## Tuning the band gap of GeSnSeS (P2_1/m) by biaxial strain in the (001) plane

Calculations with optB88-vdW in VASP 6.6.1 were used to locate the biaxial strain in the (001) plane at which the band gap of GeSnSeS (P2_1/m) came to 1.053 eV, within 0.030 eV. All calculations used structures previously relaxed with r2SCAN+rVV10. Only the settings -2, -1, 0, +1 and +2 % were available for the calculations.

We started at 0 % and obtained 0.889 eV. As the value lay below the target and its dependence on the setting was not yet known, a second point at -2 % was calculated. It gave 0.443 eV. Drawing a straight line through the last two points gave an estimate of about +0.7 %. The nearest available setting was +1 %, which gave 0.980 eV. Since the last change was in the correct direction but too small, we continued to +2 % and obtained 1.048 eV. The target of 1.053 eV was thus met within the tolerance, and no further runs were made.